I looked for a crystal among 8 crystals that contain cadmium whose band gap is 2.826 eV, allowing 0.100 eV either way, using mBJ in VASP 6.6.1 on one candidate at a time. The geometries come from an earlier relaxation with PBE+D3(BJ). The mean atomic mass is already known for every candidate and is listed below.

\begin{tabular}{lr}
\hline
candidate & mean atomic mass (u) \\
\hline
CdPTe3 (C2/m) & 105.24 \\
CdPbO2 (P2\_1/m) & 87.90 \\
CdPO3 (R3) & 38.28 \\
Cd2AsPTe6 (Cm) & 109.63 \\
CdSnO2 (P4mm) & 65.78 \\
Ca2CdSnCl8 (P4mm) & 49.57 \\
CdSnO2 (P2\_1/m) & 65.78 \\
ZnCdP2O6 (R3) & 33.57 \\
\hline
\end{tabular}

Among crystals that contain cadmium, a higher mean atomic mass has mostly gone with a smaller band gap in earlier results, so I let that guide which candidate to try. The first candidate is CdPbO2, and its band gap comes out as 1.800 eV. The result is too low. Next is CdSnO2 (P4mm), whose mean atomic mass is lower at 65.78 u, and it gives 1.371 eV. With CdSnO2 (P4mm) the value went the wrong way, contrary to the rule of thumb. The mean atomic mass alone does not decide it, and I go on. To bring the value up I go to a lower mean atomic mass: ZnCdP2O6 at 33.57 u gives 3.144 eV. Drawing a straight line through the two most recent results, the target corresponds to a mean atomic mass of roughly 39.35 u. Of the candidates left, CdPO3 (38.28 u) is nearest, and its result is 2.806 eV. The result is close enough to 2.826 eV, which makes this the crystal I was after.